# Minimum direct gap of crystals of three elements: search for a target value

Among 11 crystals of three elements, one with a minimum direct gap of 2.65 eV, to within 0.10 eV, is sought. Each candidate is calculated in turn with LDA in GPAW. Before these calculations, all structures had been relaxed with r2SCAN. Known values of the mean atomic mass for all candidates are given below.

| candidate | mean atomic mass (u) |
|---|---|
| MgBeSe2 (P3m1) | 47.81 |
| Sr6HfO8 (Fm-3m) | 55.48 |
| BaTiO3 (cubic perovskite) | 46.64 |
| FeAsSe (P2_1/c) | 69.91 |
| Cs2TeBr6 (Fm-3m) | 96.98 |
| SiGeO4 (Pnc2) | 27.45 |
| GaIn5P6 (P3m1) | 69.14 |
| MgZnSe2 (Cm) | 61.91 |
| Sc5GaN6 (Amm2) | 31.55 |
| Pb3TeSe2 (Immm) | 151.19 |
| Li3PS4 (I-42m) | 22.50 |

For crystals of three elements, earlier results link the mean atomic mass to the minimum direct gap: where the mean atomic mass is higher, the minimum direct gap is mostly smaller. The choice of candidates follows this.

1. For GaIn5P6, the first candidate, the minimum direct gap comes out as 0.30 eV.
2. With the value too low, the next candidate is Li3PS4, with a lower mean atomic mass (22.50 u). It yields 2.71 eV.

The crystal matches the target of 2.65 eV. The search ends after two runs.